Tuning the electron affinity of BN (wurtzite) through the thickness of a film with (11-20) faces

Our question concerns BN (wurtzite): what thickness of a film with (11-20) faces brings its electron affinity to 2.989 eV, give or take 0.030 eV? To find out, we run PBEsol calculations in SIESTA 5.4.2. All calculations start from structures that were relaxed with PBE in a previous step. Only 3.8, 6.4, 8.9 and 11.5 Å are available as settings for the runs, and any answer must be chosen from among them.

A first run at 3.8 Å gives a value of 4.172 eV. Since the first run already sat at an end of the range and came out too high, the search can only move the other way. 8.9 Å gives 2.930 eV.

The target now lies between the results at 3.8 Å and 8.9 Å, so we try 6.4 Å, which lies between them. It gives 2.998 eV. That is close enough to the target of 2.989 eV, and the search stops after three runs.